We look for the number of layers that brings the band gap of HfSeS (C2/m) to 0.984 eV, to within 0.005 eV, calculating with r2SCAN+D3(BJ) in VASP. Only the settings 1, 2, 3 and 5 layers were available for the calculations.

Starting with 3 layers, we get 0.954 eV. That is too low, and one run does not tell us which way to go, so a second run follows at 1 layer. It gives 1.029 eV. With the target between the results at 1 layer and 3 layers, 2 layers is the natural next choice. It gives 0.981 eV. The result is within the tolerance, so the search is complete after three runs in total.